At which biaxial strain in the (001) plane does the density of Al2In4PN5 (Cm) reach 5.492 g/cm³, within 0.010 g/cm³? PET-OMAD-S calculations in UPET answer this. Runs can be done only at 0, +1.2, +2.4 and +3.6 %.

At 0 %, the first result is 5.660 g/cm³.

The value so far is too high. Since stretching a crystal usually lowers its density, the next setting is +1.2 %, which gives 5.573 g/cm³.

A straight line through the last two results points to roughly +2.3 %. We take +2.4 %, the nearest setting available, and get 5.488 g/cm³.

The result is close enough to 5.492 g/cm³, and the search ends here.